Transverse speed of sound of Mo (bcc) as a function of share of Mo replaced by W

PBEsol calculations in VASP locate the share of Mo replaced by W that gives Mo (bcc) a transverse speed of sound of 2.84 km/s, within 0.03 km/s. The available runs cover 0, 25, 50, 75 and 100 % and no settings in between.

At 25 %, the first run yields 3.26 km/s. With the value too high and only one run done, we test 0 % to find the direction. It returns 3.49 km/s.

From the last two runs, a linear estimate gives about 71 %. The closest setting is 75 %, and it gives 2.95 km/s. A linear estimate from the last two results points to roughly 90 %, so the next run goes to 100 %, the closest available setting, and returns 2.84 km/s. This is close enough to 2.84 km/s to meet the tolerance, so no further runs follow.